### Steering the lattice parameter c of Zr2Hf5N7 (C2/m) with the pressure

Which pressure puts the lattice parameter c of Zr2Hf5N7 (C2/m) at 7.840 Å, allowing 0.004 Å either way? Runs with vdW-DF-cx in SIESTA 5.4.2 provide the answer. The calculations could be run only at 0, 3, 6 and 9 GPa.

A first run at 0 GPa returns 7.867 Å. The result is too high. Basic physics says that pressure usually shortens the lattice parameters. This makes 3 GPa the sensible next setting. It returns 7.839 Å. This meets the target closely enough, and the search ends.